Using VASP 6.6.1 with LDA, effective electron mass is calculated candidate by candidate to find which of 11 crystals that contain gallium reaches 0.259 mₑ within 0.020 mₑ. The structures used here come from relaxations with PBE.

The table below lists the minimum direct gap of each candidate, known from earlier calculations.

```
candidate	minimum direct gap (eV)
Al3Ga2AsP4 (R3m)	1.23
AlGaSeO6 (P-42_1m)	0.44
Al3GaS6 (R3)	1.94
Al3GaIn2P6 (P3m1)	0.97
Ga4Te2SeS (Pm)	1.08
LiGaAsI (R3m)	0.56
ScGaSi2O7 (C2)	3.88
Ga2Se3 (Cc)	0.82
Sc2Ga3InN6 (P3m1)	0.79
ScGaO3 (R32)	3.65
Al3GaB2As6 (Cm)	0.31
```

Within crystals that contain gallium, previous results link a larger minimum direct gap mostly to a larger effective electron mass. The next candidate is chosen with this in mind.

We begin with Al3Ga2AsP4, obtaining 0.348 mₑ. Next is Sc2Ga3InN6, whose minimum direct gap of 0.79 eV is smaller. Its result is 0.252 mₑ. The result matches the target of 0.259 mₑ, so this crystal is the one sought.